The aim was to find which of 13 crystals of space group Pm had a mean nearest-neighbour distance of 2.540 Å, within 0.010 Å. The mean nearest-neighbour distance was calculated for one candidate at a time with r2SCAN+D3(BJ) in VASP 6.6.1.

Known values of the mean atomic mass for the candidates were as follows.

| candidate | mean atomic mass (u) |
|---|---|
| W2Te3S | 130.42 |
| Al5Ga3Te3Se3S2 | 64.24 |
| HfWSe2S2 | 97.40 |
| TaMo3Te3S5 | 84.33 |
| VSnSe2S2 | 65.29 |
| Hf2Sn2Te4SeS3 | 106.66 |
| W3MoTe2Se5S | 110.80 |
| WMoSe3S | 91.46 |
| Ta2W2Se7S | 109.54 |
| InSbSe | 105.18 |
| Al2Ga6Te3Se3S2 | 72.26 |
| NbMo3Se2S6 | 60.92 |
| Sn4Te5S3 | 100.75 |

The search drew on earlier results for crystals of space group Pm, in which a higher mean atomic mass mostly coincided with a larger mean nearest-neighbour distance. First, Sn4Te5S3 was calculated. Its mean nearest-neighbour distance came out as 2.747 Å. The result lay above the target. The next candidate, NbMo3Se2S6, had a lower mean atomic mass (60.92 u) and gave 2.431 Å. A straight line through the last two results put the target at a mean atomic mass of about 74.66 u. Of the remaining candidates, Al2Ga6Te3Se3S2 came nearest (72.26 u) and gave 2.453 Å. Since the value fell short of the target, WMoSe3S was chosen for its higher mean atomic mass of 91.46 u. Its result was 2.465 Å. Below target, so the search moved to a higher mean atomic mass: HfWSe2S2 (97.40 u) gave 2.493 Å. Across five runs, the closest result was 2.493 Å, obtained for HfWSe2S2. The search rule and these results indicated that the wanted crystal should have a mean atomic mass between 97.40 u and 100.75 u. None of the untried candidates fell between these values, so the search ended without a match.